For ZrWN2 (P-6), a volume per atom of 11.38 Å³ is targeted, with a tolerance of 0.02 Å³. The biaxial strain in the (0001) plane is varied, and each setting is calculated with MACE-MPA-0 in MACE. The calculations are available only at the following settings: -3, -2, -1 and 0 %.

Starting at 0 %, the calculation returns 11.63 Å³. It is known that stretching a crystal usually gives it more volume. With the current value too high, this fixes the side on which the next setting lies. The run at -2 % gave 11.37 Å³. With this result, the target of 11.38 Å³ is met within the tolerance. The search is complete. The setting for exactly 11.38 Å³, interpolated between the runs, is about -1.92 %.